Tuning the lattice parameter c of ZrSe2 (CdI2 type) through the pressure

At which pressure does the lattice parameter c of ZrSe2 (CdI2 type) reach 5.7662 Å, within 0.0100 Å? Calculations with PBE+D3(BJ) in GPAW should answer this. Calculations can be done at 0, 1.5, 3 and 4.5 GPa and at no other setting.

We start at 0 GPa and get 6.0176 Å. The value so far is too high. Since pressure usually shortens the lattice parameters, the next setting to try is 1.5 GPa. It gives 5.8920 Å. A straight line through the last two runs reaches the target at about 3.0 GPa. The nearest available setting is 3 GPa, which gives 5.8195 Å. A linear estimate from the last two points puts the target near 4.1 GPa. We run the closest available setting, 4.5 GPa, and get 5.7593 Å. That is within the tolerance, so the search stops here.